We want the volume per atom of ZnSnO3 (R-3) to be 12.343 Å³, within 0.020 Å³, and vary the biaxial strain in the (0001) plane to get there. The calculations use PET-OMat-S in UPET. Possible runs are restricted to the settings 0, +1, +2 and +3 %.

A first calculation at 0 % gives 11.924 Å³. So far the result is too low. From physics we know that stretching a crystal usually gives it more volume. Following that, the next run is at +2 %, which gives 12.199 Å³. The linear estimate from the last two runs is about +3.0 %. The nearest setting that can be used is +3 %. It gives 12.344 Å³. The result falls within the tolerance. No further runs are needed.

All runs from this search are collected below in the order they were carried out.

| strain (%) | volume per atom (Å³) |
|---|---|
| 0 | 11.924 |
| 2 | 12.199 |
| 3 | 12.344 |